Finding a crystal with a given work function among films with (100) faces that contain silicon

Using PBEsol in the unnamed plane-wave code, we look for a crystal with a work function of 4.10 eV, within 0.04 eV, among 10 films with (100) faces that contain silicon. The candidates are calculated one by one. The following table shows the mean nearest-neighbour distance for all candidates, known from earlier calculations.

```
candidate            crystal structure                     film  mean nearest-neighbour distance (Å)
Co3PdRu3Si3Ge2(100)                  –  14 Å, Pd at the surface                                2.338
Ca5Co6Pd4Si10(100)                   –  10 Å, Pd at the surface                                2.417
CaCo2Si2(100)                   I4/mmm                   11.5 Å                                2.374
LaSi2(100)                    I4_1/amd                    6.4 Å                                2.584
ThPd2Si2(100)                        –  10 Å, Pd at the surface                                2.542
Zr2WSi2(100)                    P4/mbm                   10.0 Å                                2.566
Zr2Hf4Si3(100)                       –  10 Å, Zr at the surface                                2.676
TiSi2(100)                        Fddd                    9.5 Å                                2.469
TiIrSi2(100)                    Pmn2_1                    5.9 Å                                2.452
ZrTiCoSi2(100)                   I-4m2                    7.5 Å                                2.442
```

To choose the next candidate, we use a trend seen in earlier results for films with (100) faces that contain silicon: those with a larger mean nearest-neighbour distance mostly have a smaller work function. We start with Zr2Hf4Si3(100). Its work function is 2.89 eV. The value is too low, so we choose Ca5Co6Pd4Si10(100), which has a smaller mean nearest-neighbour distance of 2.417 Å. The calculation gives 4.10 eV. The result is within the tolerance, and this crystal is the one the search was after.